This section records a search among 12 crystals of space group P31m for one with a minimum direct gap of 1.921 eV, with a tolerance of 0.100 eV. Candidates are calculated one after another with PBEsol using the unnamed code. For each candidate, the formation energy is already known from previous calculations and is tabulated below.

```
candidate      formation energy (eV/atom)
AlIn2B3N6                          -0.283
Al6PN5                             -1.208
Sc3AlIn2N6                         -1.108
Ga6PN5                             -0.453
Al2Ga3InAs6                        -0.322
Al5InN6                            -1.208
AlGa3In2N6                         -0.502
Al5InAs6                           -0.391
AlIn5N6                            -0.226
ZnCd5SeS5                          -0.651
Rb3As5O9                           -1.451
Mg3Zn2CdSe3S3                      -1.017
```

The choice is guided by earlier results for crystals of space group P31m: within that group, those with a higher formation energy mostly show a smaller minimum direct gap.

The first calculation, for Al6PN5, yields 3.138 eV.

This is too high, so the next candidate has a higher formation energy: ZnCd5SeS5, with -0.651 eV/atom. It gives 1.033 eV.

The last two results, taken on a straight line, point to a formation energy of about -0.886 eV/atom. Of those still untried, Mg3Zn2CdSe3S3 (-1.017 eV/atom) lies closest, and it gives 1.736 eV.

Joining the last two results by a straight line gives a formation energy of about -1.113 eV/atom for the target. Sc3AlIn2N6, with -1.108 eV/atom, is the closest of those remaining and gives 1.924 eV.

The search therefore ends here, after four runs, with this crystal as the answer.